# Which of the crystals of three elements reaches a target elastic constant C33

Which of 11 crystals of three elements has an elastic constant C33 of 307 GPa, within 6 GPa? The elastic constant C33 is calculated for one candidate at a time, with PET-OMat-S in UPET. Earlier calculations give the mean nearest-neighbour distance for every candidate, as shown in the table.

| candidate | mean nearest-neighbour distance (Å) |
|---|---|
| Hf2TaC3 (P-3m1) | 2.279 |
| PrCu3C2 (P6/mmm) | 2.305 |
| Ru4Ge3Pb (R3) | 2.517 |
| NaLaCu10 (P6/mmm) | 2.564 |
| V3C2F (P-4m2) | 2.127 |
| Cr4GaIn (P4/nmm) | 2.511 |
| Li2InPb (P6_3/mmc) | 2.939 |
| VAlC2 (R3m) | 1.909 |
| TiCo2W (P4/mmm) | 2.591 |
| Al5NiRu (R3m) | 2.604 |
| NiCuRu (I4mm) | 2.532 |

Among crystals of three elements, a larger mean nearest-neighbour distance mostly goes with a lower elastic constant C33, according to earlier results. The search uses this to choose the next candidate.

Calculating Cr4GaIn first gives an elastic constant C33 of 155 GPa. To bring the value up, the search moves to a smaller mean nearest-neighbour distance. With 2.127 Å, V3C2F is chosen, and it gives 307 GPa. This crystal meets the target within the tolerance, which ends the search after two runs.